Finding the biaxial strain in the (110) plane that gives Si3Ge (P-4m2) a chosen mean nearest-neighbour distance

This section determines the biaxial strain in the (110) plane that brings the mean nearest-neighbour distance of Si3Ge (P-4m2) to 2.406 Å within 0.002 Å. The calculations use r2SCAN in VASP 6.6.1. The calculations cover only the settings 0, +1.2, +2.4 and +3.6 %.

The first run, at 0 %, gives 2.369 Å. The value so far is too low. Since stretching a crystal usually moves its atoms apart, the next run moves to +2.4 %, which gives 2.394 Å.

A straight line through the two latest runs meets the target near +3.6 %. The closest setting on offer is +3.6 %. It returns 2.406 Å. The result is close enough to the target of 2.406 Å, so no further run is needed.